Let's find which isotropic strain brings the band gap of ZnS (wurtzite) to 1.73 eV, within 0.03 eV. The calculations use PBE in the unnamed code. The set of possible runs is limited to -2.37, -1.36, 0, +1.38 and +2.93 %.

We start at 0 % and get 2.08 eV. That's over the target, and a single run doesn't show the direction. So we try −1.36 %, and that gives 2.26 eV. A linear estimate from the last two points puts the target near +2.6 %. So we go to +2.93 %, the closest available setting, and get 1.71 eV. This result is within the tolerance, which ends the search.